Target uniaxial stress of SrWO4 (I4_1/a): search over strain along [110] under uniaxial stress

At which strain along [110] under uniaxial stress does the uniaxial stress of SrWO4 (I4_1/a) reach -3.226 GPa, within 0.300 GPa? This is determined by calculations with PBEsol in VASP. No settings other than -3, -1.5, +1.5 and +3 % were considered in the calculations.

A first run is made at +1.5 %. It gives 1.325 GPa.

The next run used -3 %, which gave -3.110 GPa. This setting was chosen on the side indicated by physics, since more stretching needs more tensile stress and the preceding value was too high.

This value lies within the tolerance, so the search was concluded after two runs.